For Si3Ge3N8 (Pm), the share of Ge replaced by Zr is changed until the lattice parameter b is 3.135 Å, within 0.010 Å. All runs are done with PBE in VASP. Only the values 0, 33.3, 66.7 and 100 % can be sampled in the calculations.

The starting point is 100 %. It gives 3.177 Å. Run one used the outermost setting, and the value came out too high. The remaining settings are all on one side. The search moved to 33.3 %. This run gave 3.065 Å.

A linear estimate from the last two runs puts the target near 75 %. The closest setting is 66.7 %. It gives 3.110 Å. We found no setting that fits. 66.7 % and 100 % are neighbouring settings, and their results bracket the target of 3.135 Å. Both fall outside the tolerance. 66.7 % gives the closest value, 3.110 Å. A straight line between the two results meets the target at about 79 %.